Goal: find the pressure at which the mean nearest-neighbour distance of InTlSe2 (I4/mcm) reaches 2.795 Å, within 0.003 Å. Calculations with PBEsol in VASP 6.6.1. We can compute at 0, 1.5, 3, 4.5 and 6 GPa, and at no setting in between.

At 0 GPa the result is 2.817 Å.

Current result: too high. Because pressure usually brings the atoms closer together, 1.5 GPa is the setting to try next. The run gives 2.795 Å. The target is met within tolerance after two runs. No further runs.